### Finding the pressure that gives a target mean nearest-neighbour distance for Si7GeC6 (Cm)

Target: mean nearest-neighbour distance of Si7GeC6 (Cm) equal to 1.8211 Å within 0.0010 Å, varying pressure. Method PET-OMAD-S, code UPET 0.3.1. Only 0, 2, 4 and 8 GPa can be run, and nothing in between.

First run, at 8 GPa: 1.8092 Å.
The last value is too low, and pressure usually brings the atoms closer together. The next setting is therefore 4 GPa, with a result of 1.8218 Å.
The target was 1.8211 Å, and this result is within the tolerance, which ends the search.
For exactly 1.8211 Å, interpolation between the runs gives about 4.22 GPa.